Screening films with (11-20) faces by ionisation energy

Goal: among 11 films with (11-20) faces, find one with an ionisation energy of 5.2 eV, within 0.1 eV. Ionisation energy is calculated one candidate at a time with HSE06 in VASP 6.6.1. Structures were relaxed beforehand with PBEsol.

Earlier calculations supply band gap for all candidates, listed below.

| candidate | crystal structure | film | band gap (eV) |
|---|---|---|---|
| YScAlN3(11-20) | P3m1 | 4.8 Å | 1.457 |
| Mg2ZnCdO4(11-20) | P3m1 | 5.0 Å | 3.287 |
| Zn2TeSe(11-20) | P3m1 | 4.1 Å | 3.655 |
| Al2AsP(11-20) | P3m1 | 11.8 Å | 2.300 |
| GaInAsP(11-20) | R3m | 4.1 Å | 2.431 |
| HgTe(11-20) | wurtzite | 11.5 Å | 1.216 |
| Pb2TeS(11-20) | R-3m | 4.4 Å | 2.103 |
| CaMgTe2(11-20) | P3m1 | 11.8 Å | 3.244 |
| AlGaInP3(11-20) | P3m1 | 4.0 Å | 2.707 |
| NaInSe2(11-20) | R-3m | 7.9 Å | 2.768 |
| Mg5SeS4(11-20) | R3m | 6.0 Å | 3.862 |

For films with (11-20) faces, a larger band gap has mostly gone with a higher ionisation energy in earlier results. That trend steers the selection.

Starting point Mg2ZnCdO4(11-20), result 6.6 eV. Result too high. Next candidate YScAlN3(11-20), band gap 1.457 eV, smaller than before. Result 3.9 eV. Straight-line estimate for band gap: 2.338 eV. Of the remaining crystals, Al2AsP(11-20) (2.300 eV) comes closest. Result 6.0 eV. Linear estimate: band gap near 1.979 eV. Pb2TeS(11-20), at 2.103 eV, is nearest among those left and gives 5.2 eV. Target met. This crystal ends the search after four runs.